I searched 10 crystals that contain germanium for a volume per atom of 26.73 Å³, allowing 0.60 Å³ either way, calculating one candidate at a time with r2SCAN+rVV10 in VASP.

For all candidates the mean atomic mass was known beforehand, as listed here.

```json
[
  {"candidate": "SiGe5C2", "structure": "P3m1", "mean atomic mass (u)": 51.91},
  {"candidate": "TiNiGe", "structure": "half-Heusler", "mean atomic mass (u)": 59.73},
  {"candidate": "Ge3N2", "structure": "R3m", "mean atomic mass (u)": 49.18},
  {"candidate": "GaGe2BiTe5", "structure": "P3m1", "mean atomic mass (u)": 118.00},
  {"candidate": "Si7GeC6", "structure": "R3m", "mean atomic mass (u)": 24.38},
  {"candidate": "ZnGeO2", "structure": "P4mm", "mean atomic mass (u)": 42.50},
  {"candidate": "GeSnCl2O2", "structure": "P4mm", "mean atomic mass (u)": 49.04},
  {"candidate": "GeSn3O4", "structure": "Cm", "mean atomic mass (u)": 61.59},
  {"candidate": "Zr4GeO10", "structure": "I4/mmm", "mean atomic mass (u)": 39.83},
  {"candidate": "Ge4TeSeSO", "structure": "Pm", "mean atomic mass (u)": 68.14}
]
```

I chose candidates using a trend from earlier results for crystals that contain germanium. Within this group, a higher mean atomic mass is mostly accompanied by a larger volume per atom.

1. First I calculated Si7GeC6 and got 11.98 Å³.
2. The result was below the target, so the next run was GaGe2BiTe5, with its higher mean atomic mass of 118.00 u. It gave 28.85 Å³.
3. To bring the value down, I turned to a crystal with a lower mean atomic mass. That was Ge4TeSeSO, at 68.14 u, which gave 22.55 Å³.

After three runs, I stopped the search without a match. Judging from the results so far and the rule that guided the search, the wanted crystal should have a mean atomic mass between 68.14 u and 118.00 u, but none of the untried candidates lies in that range. The closest result was that of GaGe2BiTe5, at 28.85 Å³.